Among 13 crystals that contain vanadium, one with a volume per atom of 12.2 Å³, within 0.4 Å³, was searched for by calculating candidates one by one with r2SCAN+D3(BJ) in the unnamed code. Already known for all candidates, the mean atomic mass is shown below.

| candidate | mean atomic mass (u) |
|---|---|
| Ti3VSi4 (Pmmm) | 38.4 |
| YScV2O8 (I-4) | 30.3 |
| VSi2 (P6_222) | 35.7 |
| VMo3S8 (Pm) | 49.6 |
| TaVO5 (P-1) | 44.6 |
| YVO4 (I4_1/a) | 34.0 |
| Ca3V2O8 (C2/m) | 26.9 |
| VMo3Te8 (Pm) | 113.3 |
| VClO (Pmmn) | 34.1 |
| VMo3Te2S6 (Pm) | 65.5 |
| VGeS4 (I4_1md) | 42.0 |
| V2W2Te3S5 (Cm) | 84.4 |
| Ta3VO10 (Pm) | 53.8 |

For crystals that contain vanadium, earlier results indicate that the volume per atom is mostly larger where the mean atomic mass is higher. This served as a guide in the search.

1. For YVO4, the first candidate, the calculated volume per atom is 11.7 Å³.
2. Next, VSi2 was chosen for its higher mean atomic mass of 35.7 u, since the previous value was too low. It yields 12.3 Å³.

The search among crystals stopped here, with the sought crystal identified after two runs.